**Biaxial strain in the (0001) plane needed for NbMoSe2S2 (P3m1) to reach a target volume per atom**

The objective was a volume per atom of 19.42 Å³ (tolerance 0.05 Å³) for NbMoSe2S2 (P3m1), adjusted through the biaxial strain in the (0001) plane. Runs were done in VASP with PBE+D3(BJ). The available runs covered -1.6, -0.8, 0, +0.8 and +1.6 %, and nothing in between or beyond.

The first run, at 0 %, gave 19.18 Å³. Because stretching a crystal usually gives it more volume, and because the value so far was too low, the search continued with +0.8 %. This run gave 19.44 Å³.

This satisfied the target value, 19.42 Å³, within the tolerance. The search was stopped after two runs. The runs, interpolated, gave about +0.738 % as the setting for exactly 19.42 Å³.